Tuning the lattice parameter a of PtSn (NiAs type) by pressure

The aim was to find the pressure at which PtSn (NiAs type) has a lattice parameter a of 4.102 Å, to within 0.003 Å, using PBEsol calculations in VASP. Calculations are available only at 0, 2, 4 and 6 GPa, so the answer is limited to these settings.

The search began at 0 GPa, where the value is 4.125 Å. It is known that pressure usually shortens the lattice parameters. As the value so far is too high, the search turned to 4 GPa, where the result was 4.085 Å.

A straight line through the last two runs reaches the target at about 2.3 GPa. The nearest available setting is 2 GPa, which gives 4.104 Å. This is within the tolerance, which ends the search after three runs.